I wanted to find the biaxial strain in its plane at which CaPb3I8 (single layer) has an ionisation energy of 6.646 eV, give or take 0.007 eV, and used r2SCAN+rVV10 in the unnamed plane-wave code to get there. Keep in mind that I can only compute at 0, +0.75, +1.5 and +3 %.

At +1.5 % the first calculation gives 6.714 eV.

This is above the target, but one run isn't enough to know where to go, so the second run was at 0 %, giving 6.647 eV.

That is within the tolerance, so I stopped there.